Objective: one of 16 crystals of three elements with a bulk modulus of 127.2 GPa, to within 1.0 GPa. Method: MEAM in LAMMPS 22 Jul 2025, one candidate per run.

Earlier calculations give the volume per atom of each candidate:

```
candidate           volume per atom (Å³)
Mn2Fe3Co3 (Pmmm)                  11.479
MnFeNi2 (P4mm)                    11.564
MnFeNi2 (C2/m)                    11.560
Al5CoNi4 (P4/mmm)                 11.900
MnFe3Ni8 (C2/m)                   11.347
FeCoNi6 (Cmmm)                    11.116
Cr2Fe2Ni (Fmm2)                   11.694
MnFe3Ni12 (P4/mmm)                11.243
Mn2Co3Ni3 (P-4m2)                 11.258
Fe3CoNi (Fmm2)                    11.498
MnFeCo2 (Imm2)                    11.470
TiAl4Ni (Amm2)                    15.013
MnFeNi6 (Fm-3m)                   11.272
Mn2CoNi (Pmmm)                    11.545
Fe2CoNi2 (P4/m)                   11.376
Fe3CoNi8 (C2/m)                   11.237
```

Previous results for crystals of three elements establish a tendency for the bulk modulus to be lower where the volume per atom is larger. The search makes use of this.

For MnFeNi2 (P4mm), the first candidate, the calculated bulk modulus is 166.1 GPa. Since the result is too high, the next candidate has a larger volume per atom. TiAl4Ni, with 15.013 Å³, gives 126.8 GPa. With this result, the crystal matching the target of 127.2 GPa is found.